Which of the crystals that contain arsenic has the wanted estimated Vickers hardness

The task is to find, among 10 crystals that contain arsenic, one with an estimated Vickers hardness of 3.39 GPa, within 0.10 GPa. Candidates are calculated one by one with PET-OMat-S in UPET. Below are the candidates with their bulk modulus, taken from earlier calculations.

<table>
<tr><th>candidate</th><th>structure</th><th>bulk modulus (GPa)</th></tr>
<tr><td>In6Sb3As2P</td><td>P3m1</td><td>42.1</td></tr>
<tr><td>Al4SbAs3</td><td>P3m1</td><td>59.9</td></tr>
<tr><td>Al4SbAs3</td><td>Pmm2</td><td>62.0</td></tr>
<tr><td>Al3Sb2As</td><td>Cm</td><td>53.6</td></tr>
<tr><td>AlGaIn2As2P2</td><td>Pmm2</td><td>61.1</td></tr>
<tr><td>Al3In2Sb3As2</td><td>Cm</td><td>48.7</td></tr>
<tr><td>Al4As3P</td><td>R3m</td><td>70.9</td></tr>
<tr><td>Ga6SbAs5</td><td>Cm</td><td>54.3</td></tr>
<tr><td>Al5As2N3</td><td>I-4m2</td><td>119.0</td></tr>
<tr><td>Al4As3N</td><td>Pmm2</td><td>78.8</td></tr>
</table>

We rely on a trend seen in crystals that contain arsenic. There, the estimated Vickers hardness is mostly higher when the bulk modulus is higher. The trend applies only to crystals that contain arsenic.

The first candidate is Al4SbAs3 (Pmm2). Its estimated Vickers hardness comes out at 5.51 GPa.

Since the result is too high, the next choice is In6Sb3As2P, with a lower bulk modulus of 42.1 GPa. The calculation gives 3.01 GPa.

The last two results, joined by a straight line, suggest a bulk modulus of about 45.1 GPa. Next is Al3In2Sb3As2, whose bulk modulus of 48.7 GPa comes nearest. It gives 3.92 GPa.

The range from 42.1 GPa to 48.7 GPa is where the wanted bulk modulus should lie. That range follows from the results so far and the rule that guided the search. It contains no untried candidate. The closest result was 3.01 GPa, for In6Sb3As2P. The search ends here without a match.